The task is to find, among 12 crystals of space group P6_3mc, a crystal whose Debye temperature is 271.8 K within 10.0 K. I run PBEsol in the unnamed plane-wave code for one candidate after another. The following table gives the known mean atomic mass of every candidate.

| candidate | mean atomic mass (u) |
|---|---|
| GeSn2C | 80.52 |
| TiRuWC | 86.20 |
| LiLaGe | 72.83 |
| H4NF | 6.17 |
| GeC | 42.32 |
| Ga2InAs3 | 79.84 |
| TiMoSiC | 45.98 |
| LiScGe | 41.51 |
| MgZn2O3 | 33.84 |
| Ga2InP3 | 57.86 |
| LaAuSi | 121.32 |
| LiYGe | 56.16 |

To pick candidates, I rely on what earlier results show for crystals of space group P6_3mc: those with a higher mean atomic mass mostly have a lower Debye temperature. I start with TiMoSiC. The calculation gives 636.2 K. This is too high, so I take a crystal with a higher mean atomic mass next: LaAuSi, whose mean atomic mass is 121.32 u. It gives 258.4 K. Since the value is too low, I move to GeSn2C, whose mean atomic mass is lower at 80.52 u. The result is 270.7 K. So this crystal is the one I wanted, and I stop here.